## Selecting from crystals of space group Amm2 by maximum zone-centre phonon frequency without LO shift

Calculations with PBEsol in VASP are run on 16 crystals of space group Amm2 in turn. The aim is a maximum zone-centre phonon frequency without LO shift of 585 cm⁻¹. The tolerance is 20 cm⁻¹. For each candidate, the volume per atom is already known from earlier calculations. The table shows these values.

\begin{tabular}{lr}
\hline
candidate & volume per atom (Å³) \\
\hline
BaTiO3 & 12.8 \\
Ba2TiSnO6 & 13.6 \\
AlB3P4 & 13.7 \\
Ca2ZrGeO6 & 12.7 \\
Al3GaSb4 & 29.2 \\
KLaTi2O6 & 11.8 \\
CaTiO3 & 11.5 \\
Ga3InAs4 & 24.1 \\
HfTiSn2O6 & 13.3 \\
AlB3Sb4 & 20.7 \\
Ba2ZrGeO6 & 13.5 \\
Al3BSb4 & 26.3 \\
SrTiO3 & 11.8 \\
Si7C & 17.3 \\
ZrHf3CN & 15.7 \\
ZnHg3TeSe2S & 27.7 \\
\hline
\end{tabular}

For crystals of space group Amm2, earlier results show a trend. Where the volume per atom is larger, the maximum zone-centre phonon frequency without LO shift is mostly lower. The choice of candidates follows this trend.

1. Si7C is calculated first. It gives 626 cm⁻¹.
2. Since the value is too high, the next crystal needs a larger volume per atom. AlB3Sb4 has a volume per atom of 20.7 Å³. Its calculated value is 576 cm⁻¹.

This is the crystal the search was looking for. It was found after two runs.